**Finding the pressure at which K2NaAsCl6 (Fm-3m) reaches a target mean nearest-neighbour distance**

The aim is the pressure that brings the mean nearest-neighbour distance of K2NaAsCl6 (Fm-3m) to 2.703 Å, within 0.004 Å. Calculations with r2SCAN in GPAW 26.7.0 answer this. The accessible settings are limited to 0, 1, 2 and 4 GPa.

A first run at 0 GPa gives 2.729 Å. The value so far is too high. Since pressure usually brings the atoms closer together, the next setting is 2 GPa, which gives 2.683 Å. A linear estimate from the last two runs puts the target at about 1.1 GPa. The nearest setting available is 1 GPa, which gives 2.704 Å. This is within tolerance of the target, and the search ends.